Cs2CdSeSO6 (R3m): adjusting pressure to obtain a required volume per atom

For Cs2CdSeSO6 (R3m), the question is which pressure yields a volume per atom of 17.4 Å³, within 0.1 Å³. The answer is sought through r2SCAN calculations performed with VASP. The admissible settings are limited to 0, 1.5, 3 and 4.5 GPa.

The run at 0 GPa returns 18.3 Å³. At this stage the result is too high. It is known that pressure lowers the volume per atom. The search therefore moves to 1.5 GPa, where the value is 17.7 Å³.

The last step went in the right direction but not far enough, so 3 GPa is tried next. It gives 17.2 Å³. Between 1.5 GPa and 3 GPa, two neighbouring settings, the result passes through the target of 17.4 Å³. Neither setting, however, gives a value within the tolerance, so the search finds no match. The nearest value is 17.2 Å³, obtained with 3 GPa. Interpolating linearly gives an estimate of about 2.4 GPa for the target.

All runs are summarised in the following table in chronological order.

```
pressure (GPa)  volume per atom (Å³)
0                               18.3
1.5                             17.7
3                               17.2
```